Finding the strain along [001] under uniaxial stress that gives MnNiI2Cl2 (Cm) a desired mean nearest-neighbour distance

To find out which strain along [001] under uniaxial stress gives MnNiI2Cl2 (Cm) a mean nearest-neighbour distance of 2.568 Å, within 0.001 Å, we carry out a series of rev-vdW-DF2 calculations in VASP 6.6.1. Calculations are available only at the following settings: 0, +0.8, +1.6 and +2.4 %.

The first run, at +1.6 %, gives 2.572 Å. The value so far is too high. Since stretching a crystal usually moves its atoms apart, the next setting to try is 0 %, which gives 2.561 Å. Drawing a straight line through the two most recent results, the target lies at roughly +1.02 %. At the nearest setting, +0.8 %, the result is 2.568 Å. This is close enough to 2.568 Å to end the search, which took three runs in total.

Each run mentioned above appears in the table that follows, listed in the sequence in which it was made.

| strain (%) | mean nearest-neighbour distance (Å) |
|---|---|
| 1.6 | 2.572 |
| 0 | 2.561 |
| 0.8 | 2.568 |